### Reaching a chosen volume per atom in Nb2O5 (Pmm2) by adjusting the biaxial strain in the (001) plane

At which biaxial strain in the (001) plane does Nb2O5 (Pmm2) attain a volume per atom of 13.477 Å³, within 0.040 Å³? PBE calculations in VASP 6.6.1 address this. The accessible settings are limited to 0, +1.5, +3 and +4.5 %.

We start at 0 % and obtain 12.675 Å³.

At this stage the result is too low. It is known that stretching a crystal usually gives it more volume. The search therefore moves to +3 %, which yields 13.202 Å³.

Following a straight line through the latest pair of runs points to roughly +4.6 %. The calculation at +4.5 % returns 13.490 Å³.

Agreement with the target of 13.477 Å³ is within the tolerance, which concludes the search after three runs.

All runs described above are listed below in the order in which they were performed.

| strain (%) | volume per atom (Å³) |
|---|---|
| 0 | 12.675 |
| 3 | 13.202 |
| 4.5 | 13.490 |